# Selecting crystals of space group Cc by their volume per atom

Among 11 crystals of space group Cc, we searched for one with a volume per atom of 13.75 Å³ to within 0.20 Å³. Each candidate was calculated in turn with PBE+U as implemented in VASP. For all candidates, the mean atomic mass is known in advance, as listed below.

| candidate | mean atomic mass (u) |
|---|---|
| Ca2Co2O5 | 30.9 |
| Li2NbMn3O8 | 28.5 |
| Na2TiMn3O8 | 27.6 |
| Na2Mn2B2O7 | 22.3 |
| Sr2CrOF6 | 35.7 |
| V3Sn2O9 | 38.2 |
| BaCoAgF6 | 46.5 |
| Cr3SnPbO9 | 44.7 |
| LiCo2C2O7 | 21.7 |
| Na3TlCoO3 | 47.5 |
| Na4Eu2SnAs4 | 74.0 |

In earlier results for crystals of space group Cc, crystals whose mean atomic mass is higher mostly have a larger volume per atom. We rely on this trend when selecting candidates.

For the first candidate, Na4Eu2SnAs4, the volume per atom came out as 28.56 Å³.

With the result above the target, we turned to Li2NbMn3O8, whose mean atomic mass of 28.5 u is lower. It yielded 10.95 Å³.

A linear estimate based on the last two results points to a mean atomic mass of about 35.7 u. The next candidate was therefore Sr2CrOF6, at 35.7 u, which gave 13.82 Å³.

The target was reached with Sr2CrOF6, at 13.82 Å³.